## Finding the biaxial strain in the (001) plane that gives InCo2Ni (I4/mmm) a desired density of states near the Fermi level

The question here is at which biaxial strain in the (001) plane the density of states near the Fermi level of InCo2Ni (I4/mmm) reaches 0.80 states/eV per atom, within 0.01 states/eV per atom. Calculations with r2SCAN in VASP are used to answer it. The crystal structures had been relaxed beforehand with PBE. Calculations are available only at the following settings: -1.2, 0, +1.2 and +2.4 %.

Starting at 0 %, the result is 0.73 states/eV per atom. The value is below the target, but a single run does not show the direction, so we try -1.2 % next and obtain 0.71 states/eV per atom.

Since that step took us further from the target, we turn round and try +2.4 %. It yields 0.80 states/eV per atom. Since this agrees with 0.80 states/eV per atom within the tolerance, the search is complete after three runs.